**Setting the mean nearest-neighbour distance of CuO (P4_2/mmc) through the biaxial strain in the (100) plane**

The goal is a mean nearest-neighbour distance of 1.9608 Å for CuO (P4_2/mmc), within 0.0010 Å. We look for the biaxial strain in the (100) plane that gives it. The runs use PBEsol in GPAW 26.7.0. The catch is that runs exist for 0, +1.5, +3 and +4.5 % and for nothing in between.

We start at +3 %. The result is 1.9526 Å.

Right now we are too low. From physics, stretching a crystal usually moves its atoms apart. So the next run should use +4.5 %. That run gives 1.9615 Å.

The target of 1.9608 Å is met. The setting is +4.5 %, with 1.9615 Å.